The share of Si replaced by C is adjusted until the density of Si (diamond) lies within 0.06 g/cm³ of 3.49 g/cm³. Each run uses PBE as implemented in VASP 6.6.1. The calculations are available only at the following settings: 0, 12.5, 62.5, 87.5 and 100 %.

Starting at 87.5 %, the calculation returns 3.36 g/cm³. The result lies below the target. To find the direction, a second run follows at 62.5 %, giving 3.23 g/cm³.

The last step went the wrong way. The next run is at 100 %, on the other side. It gives 3.50 g/cm³. With this result, the target of 3.49 g/cm³ is met within the tolerance. The search is complete.